This search looks for the share of Ge replaced by Zr that gives Si3Ge3N8 (R-3m) a lattice parameter a of 5.8243 Å. The tolerance is 0.0200 Å. Each run uses PBE in GPAW 26.7.0. Only 0, 33.3, 66.7 and 100 % can be used. Other settings are not available for runs.

A first calculation at 0 % gives 5.7041 Å. No setting lies past the one used first. That first value was too low. The search can therefore move in one direction only. It moves to 66.7 %, which gives 5.9432 Å.

A linear estimate from the last two runs points to about 34 %. The closest setting that can be used is 33.3 %. The result there is 5.8218 Å. This lies within the tolerance. The search took three runs.